The pressure at which Lu2Bi2AsCl (P3m1) reaches a target mean nearest-neighbour distance

The aim is to find the pressure that brings the mean nearest-neighbour distance of Lu2Bi2AsCl (P3m1) to 2.9341 Å within 0.0020 Å. We calculate this with PBE+D3(BJ) in VASP. We compute this quantity only at 0, 1, 2, 3 and 4 GPa.

At 0 GPa, the calculation yields 2.9448 Å.
The value so far is too high. Since pressure usually brings the atoms closer together, the next run uses 1 GPa, which gives 2.9338 Å.
This result lies within the tolerance, and the search ends.
Interpolating between the runs places a value of exactly 2.9341 Å at about 0.97 GPa.